Runs with PBEsol in Quantum ESPRESSO are used to locate the thickness of a film with (11-20) faces at which the work function of TaNbN2 (P-6m2) equals 4.242 eV, within 0.010 eV. Only the following settings are open for runs: 4.4, 5.9, 7.3 and 8.8 Å.

Initial setting 8.8 Å. Result: 4.326 eV.

The starting setting was the end of the available range, and its value was too high. The search can move in one direction only. Next: 5.9 Å, giving 4.243 eV. The target was 4.242 eV, and this result is within tolerance. Done.